**Finding the uniaxial strain along z that gives ZrS2 (CdI2 type) a chosen shortest interatomic distance**

Goal: a shortest interatomic distance of 2.555 Å for ZrS2 (CdI2 type), within 0.001 Å, by choosing the uniaxial strain along z. Method: PBE+D3(BJ), run in the unnamed plane-wave code. Only the settings -3, 0, +2 and +3 % are open to us.

The first run, at 0 %, gives 2.557 Å.

So far the value is too high. We know that stretching a crystal usually moves its atoms apart. The search therefore moves to −3 %. The result is 2.552 Å. The target, 2.555 Å, falls between the results for −3 % and 0 %. These two settings are neighbours. Neither run comes within the tolerance. 0 % is closest, with 2.557 Å. Linear interpolation puts the target at about −1.2 %.